## Screening of crystals of space group I-42m for a target effective hole mass

Among 11 crystals of space group I-42m, a crystal with an effective hole mass of 0.29 mₑ (tolerance 0.04 mₑ) was sought. Each candidate was calculated in turn with PBEsol in Quantum ESPRESSO 7.5. The band gap of each candidate was already known from earlier calculations and is listed below.

| candidate | band gap (eV) |
|---|---|
| KScTi2O6 | 2.1 |
| BaCaZr2O6 | 3.7 |
| ZrTi3O8 | 2.5 |
| Li2ZnSnS4 | 1.7 |
| KScHf2O6 | 3.2 |
| Al4AsP3 | 1.3 |
| BaZrAl2O6 | 3.0 |
| Ga3InP4 | 1.3 |
| KScZr2O6 | 3.1 |
| LiScZr2O6 | 3.1 |
| Al3InP4 | 1.6 |

Earlier results for crystals of space group I-42m showed that those with a larger band gap mostly had a larger effective hole mass. This trend was used to choose the next candidate. The search started with ZrTi3O8, which gave 1.39 mₑ. Since the value exceeded the target, Al4AsP3 was chosen for its smaller band gap of 1.3 eV. The result was 0.31 mₑ. This crystal fulfilled the target, 0.29 mₑ, and the search ended after two runs.